To find out at which share of Cu replaced by Au the mean nearest-neighbour distance of CuSn (NiAs type) equals 2.652 Å to within 0.007 Å, a series of PBE calculations was run in VASP. Only the settings 0, 25, 50, 75 and 100 % were available for the runs.

At 100 %, the first calculation gives 2.871 Å. Run one used an end setting and came out too high. That leaves settings on one side only. Next is 50 %, which gives 2.718 Å. According to a straight line through the last two points, the target lies at about 28 %. The nearest setting that can be used is 25 %, which gives 2.652 Å. This is close enough to the target of 2.652 Å, so the search ended after three runs.